**Search over thickness of a film with (10-10) faces for a target electron affinity in AlN (P6_3/mmc)**

We looked for the thickness of a film with (10-10) faces at which AlN (P6_3/mmc) has an electron affinity of 3.05 eV, to within 0.02 eV, using revPBE+D3 in SIESTA. The crystal structures had been relaxed with PBE before these calculations. Calculations could be set up at 5.7, 8.6, 11.5 and 14.3 Å and at no other settings.

The search began at 8.6 Å. The result was 2.81 eV. Too low. With only one point the direction was unclear, so we ran a second calculation at 5.7 Å, which gave 3.05 eV. That result met the target of 3.05 eV, and no further runs were made.